Picking a crystal by maximum zone-centre phonon frequency without LO shift among crystals that contain mercury

Task: among 12 crystals that contain mercury, find one with a maximum zone-centre phonon frequency without LO shift of 261 cm⁻¹, within 8 cm⁻¹. Each candidate is calculated separately with PBE in GPAW.

The table below lists the volume per atom of every candidate, taken from earlier calculations.

| candidate | structure | volume per atom (Å³) |
|---|---|---|
| HgSnSe2 | R-3m | 25.85 |
| CdHgTeSe | Pmm2 | 33.18 |
| HgSe | zinc blende | 30.82 |
| ZnCdHg2S4 | Cm | 24.87 |
| Li2MgHg | Heusler | 18.17 |
| Cd2Hg2TeS3 | P3m1 | 28.83 |
| Zn2HgTe2S | P3m1 | 28.44 |
| HgZnTe2 | P3m1 | 33.00 |
| HgAs2O6 | P-31m | 12.10 |
| Hg2Sn | antifluorite | 29.62 |
| HgS | wurtzite | 27.10 |
| Hg2SeS | P-4m2 | 28.90 |

Among crystals that contain mercury, earlier results show that a larger volume per atom mostly goes with a lower maximum zone-centre phonon frequency without LO shift. We use this to choose the next candidate.

First, HgZnTe2 is calculated, giving 160 cm⁻¹.

With the value below the target, Hg2SeS is chosen for its smaller volume per atom of 28.90 Å³. It yields 212 cm⁻¹.

Next, a linear estimate from the last two results gives a volume per atom of about 25.04 Å³, so ZnCdHg2S4 (24.87 Å³) is calculated. It gives 294 cm⁻¹.

The last two results, joined by a straight line, point to a volume per atom of about 26.49 Å³. Of those left, HgS with 27.10 Å³ is nearest. It yields 266 cm⁻¹.

This crystal matches the target of 261 cm⁻¹ within the tolerance, so it is the one we were looking for.